## Which of the crystals with the fcc structure reaches a target elastic constant C12

We search among 10 crystals with the fcc structure for one with an elastic constant C12 of 143 GPa within 6 GPa, computing one candidate at a time with r2SCAN in GPAW 26.7.0. We take the mean nearest-neighbour distance of each candidate from earlier calculations and collect it in the table below.

\begin{tabular}{lr}
\hline
candidate & mean nearest-neighbour distance (Å) \\
\hline
Rh & 2.702 \\
Cu & 2.538 \\
Pd & 2.770 \\
Pt & 2.793 \\
Au & 2.931 \\
In & 3.328 \\
Ti & 2.905 \\
Hf & 3.172 \\
Ru & 2.681 \\
Ni & 2.462 \\
\hline
\end{tabular}

Among crystals with the fcc structure, a larger mean nearest-neighbour distance has mostly gone together with a lower elastic constant C12 in earlier results, and the search makes use of this.

We begin with Ni and find 176 GPa. Since the result is too high, we go to a larger mean nearest-neighbour distance: Ru, at 2.681 Å, gives 239 GPa. The result for Ru moves away from the target, against the rule of thumb. The mean nearest-neighbour distance is not all that counts. We continue the search. To lower the result, we pick Au, whose mean nearest-neighbour distance is larger at 2.931 Å. The calculation gives 147 GPa. The value meets the target of 143 GPa within the tolerance, so this crystal is the one we want.